### Search over pressure for a target lattice parameter c in ZnCd3Se4 (Pm)

We search for the pressure at which the lattice parameter c of ZnCd3Se4 (Pm) reaches 7.2506 Å within 0.0100 Å, computing each run with PBEsol in VASP 6.6.1. Runs are possible only at 0, 2, 4 and 8 GPa, and the search therefore stays within this set.

Starting at 0 GPa, we find 7.3305 Å. So far the value is too high. We know that pressure usually shortens the lattice parameters. The next run therefore uses 4 GPa and returns 7.1760 Å. From a linear estimate through the last two points, the target lies at about 2.1 GPa. At the nearest setting, 2 GPa, we find 7.2481 Å. This lies within the tolerance, and the search ends after three runs.

The table that follows gives the complete list of runs, ordered as we perform them.

| pressure (GPa) | c (Å) |
|---|---|
| 0 | 7.3305 |
| 4 | 7.1760 |
| 2 | 7.2481 |